# Finding the strain along [010] under uniaxial stress at which Ag3Sn (Pmmn) reaches a target uniaxial stress

For Ag3Sn (Pmmn), the strain along [010] under uniaxial stress is sought at which the uniaxial stress equals −1.247 GPa to within 0.100 GPa. The runs use r2SCAN in the unnamed plane-wave code. Calculations can be done at -1.5, -0.75, +0.75 and +1.5 % and at no other setting.

A first calculation at +1.5 % yields 0.940 GPa.
It is known that more stretching needs more tensile stress. With the current value too high, the search continues at +0.75 %, which yields 0.516 GPa.
A linear estimate from the last two runs puts the target at about −2.37 %. The nearest available setting, −1.5 %, gives −1.288 GPa.
The result lies close enough to −1.247 GPa, so the search stops after three runs.